Goal: among 10 crystals that contain chlorine, one with an effective electron mass of 0.24 mₑ, within 0.01 mₑ. I run LDA in GPAW 26.7.0 on the candidates one after the other. Earlier calculations give the following band gaps for the candidates:

| candidate | band gap (eV) |
|---|---|
| BaClF (P4/nmm) | 5.077 |
| Tl2TeCl6 (Fm-3m) | 2.128 |
| BaCl2 (Pnma) | 4.633 |
| K4IBrCl2 (P2/m) | 3.847 |
| K5TeCl3 (P-62m) | 0.372 |
| CsTlCl3 (Fm-3m) | 0.364 |
| AlCdS2Cl (P2/m) | 1.259 |
| BiClO (P4/nmm) | 2.495 |
| K4IBrCl2 (P2/c) | 3.936 |
| Mg2PCl (P-6m2) | 1.071 |

Earlier results for crystals that contain chlorine show that those with a larger band gap mostly have a larger effective electron mass. I use this to choose the next candidate.

The first candidate is BaClF, and its effective electron mass comes out as 0.51 mₑ. Too high. I moved to AlCdS2Cl, whose band gap is smaller (1.259 eV), and got 0.24 mₑ. This is within tolerance, so the search ends here after two runs.